The pressure is varied until the density of TiCoGe (P-62m) comes to 7.407 g/cm³, within 0.020 g/cm³. The runs use PET-OMat-S in UPET. A run can be set up at 0, 2.5, 5 and 10 GPa, but not at any other setting.

At 0 GPa, the first value is 7.213 g/cm³. So far the result is too low. It is known that pressure raises the density. This points to 2.5 GPa as the next setting, which gives 7.320 g/cm³.

A straight line through the last two runs reaches the target at about 4.5 GPa. The nearest available setting is 5 GPa, which gives 7.421 g/cm³. With 7.421 g/cm³ at 5 GPa, the target of 7.407 g/cm³ is met. In total, three runs were made.